The search covers 10 crystals with the Heusler structure and stops at one whose maximum zone-centre phonon frequency without LO shift is 223.10 cm⁻¹, within 7.00 cm⁻¹. Calculations use PET-OMat-S in UPET 0.3.1, one candidate per run. The following table lists the volume per atom for each candidate, taken from earlier calculations.

\begin{tabular}{lr}
\hline
candidate & volume per atom (Å³) \\
\hline
MnPt2Sb & 17.21 \\
VAlFe2 & 11.59 \\
GaCoW2 & 14.31 \\
MgScAg2 & 19.31 \\
CoCuAg2 & 14.73 \\
V2RuRe & 13.82 \\
NaLi2As & 16.64 \\
MnPd2Sb & 16.90 \\
AlNi2Ru & 12.38 \\
MnNi2Sb & 13.85 \\
\hline
\end{tabular}

Earlier results for crystals with the Heusler structure show that those with a larger volume per atom mostly have a lower maximum zone-centre phonon frequency without LO shift. The search uses this to choose the next candidate.

1. The first candidate is AlNi2Ru, with a maximum zone-centre phonon frequency without LO shift of 281.42 cm⁻¹.
2. To lower the result, the search moves to a larger volume per atom, choosing GaCoW2 (14.31 Å³). Its result is 226.03 cm⁻¹.

The value meets the target 223.10 cm⁻¹ within the tolerance, so this crystal is the result of the search.